Calculations with PET-OMat-S in UPET are used to find the biaxial strain in the (001) plane at which the volume per atom of SiGeO4 (P-42_1m) equals 9.027 Å³ within 0.020 Å³. The choice is limited to -1.2, 0, +1.2 and +2.4 %, since calculations are possible at these settings and at no others.

The first run, at 0 %, gives 8.866 Å³.
It is known that stretching a crystal usually gives it more volume. Because the current value is too low, the next run used +2.4 % and obtained 9.186 Å³.
The last two runs, joined by a straight line, point to about +1.2 %. At +1.2 %, the nearest available setting, the result is 9.023 Å³.
That result is within the tolerance, and the search stops after three runs.